The minimum direct gap of Hf3SnO8 (P3m1) depends on the biaxial strain in the (0001) plane. Which biaxial strain in the (0001) plane gives 3.85 eV, within 0.01 eV? LDA calculations in Quantum ESPRESSO are used to find out. Runs are available only at -0.8, 0, +0.8 and +1.6 %.

The first run is at 0 %. It gives 3.89 eV. The result is too high. One point does not give a direction. So the next run is at +1.6 %, giving 3.79 eV. The last two runs, joined by a straight line, point to about +0.64 %. The closest available setting is +0.8 %, which gives 3.84 eV. This is within the tolerance. The search ends.